The runs below search for the strain along [0001] under uniaxial stress that gives TiSiC2 (R3m) a mean nearest-neighbour distance of 1.9220 Å, allowing 0.0009 Å either way. They were done with PBEsol in the unnamed code. Calculations exist at -1.6, -0.8, 0, +0.8 and +1.6 %. Settings in between were not run.

The search starts at 0 %, where the result is 1.9272 Å. At this point the value is too high. The search continues on the side given by the fact that stretching a crystal usually moves its atoms apart, which leads to -0.8 % and a result of 1.9226 Å. That lies close enough to the target of 1.9220 Å, so no further runs are needed.